I go through 12 crystals of space group P4/mmm one by one, calculating the longitudinal speed of sound with SevenNet-l3i5 in SevenNet, until one is within 0.10 km/s of 3.64 km/s.

Earlier calculations give the following volume per atom for the candidates:

| candidate | volume per atom (Å³) |
|---|---|
| Sr3Nb2SnO9 | 13.831 |
| NaSr2AuO4 | 15.480 |
| BaSrTa2O6 | 13.777 |
| HfFe2W | 14.616 |
| CdPbSeS | 25.643 |
| Sn2TeS | 28.821 |
| BaSr2Hf3O9 | 14.411 |
| Ba2SrHf3O9 | 14.629 |
| Ba2AlSbO6 | 13.297 |
| GePbSeS | 25.455 |
| V2MnFe | 11.846 |
| Ba2ZrSnO6 | 15.021 |

Earlier results for crystals of space group P4/mmm show that those with a larger volume per atom mostly have a lower longitudinal speed of sound. I use this to choose the next candidate.

1. I start with Sr3Nb2SnO9: 6.65 km/s.
2. Since the value is too high, I pick Sn2TeS, whose volume per atom is larger at 28.821 Å³. Result: 3.61 km/s.

That is the one. I stop here.